9 crystals that contain silicon. Looking for a mean nearest-neighbour distance of 2.585 Å (within 0.020 Å). One calculation per candidate, PBEsol in GPAW.

Each candidate's mean atomic mass is already available. Here it is.

| candidate | mean atomic mass (u) |
|---|---|
| HfTi2VSi4Ge4 (C222) | 60.67 |
| CoNiRuSi6 (P3m1) | 43.02 |
| CeNi2Si2 (I4/mmm) | 62.74 |
| Ni3Mo3SiGe2 (P-6) | 70.81 |
| Si6GeC (Pm) | 31.64 |
| Si5C3 (Pm) | 22.06 |
| ZrW3Si2Ge2 (Pmm2) | 105.52 |
| Ir2RuSi6 (I4/mmm) | 72.67 |
| TiSi3Ge4 (P-43m) | 52.83 |

Among crystals that contain silicon, earlier results link a higher mean atomic mass to a larger mean nearest-neighbour distance in most cases. The choice follows this.

Started with Ir2RuSi6. Got 2.449 Å. Under target, so higher mean atomic mass next. Candidate ZrW3Si2Ge2, mean atomic mass 105.52 u. Result: 2.586 Å. So this crystal meets the target of 2.585 Å. Search finished after two runs.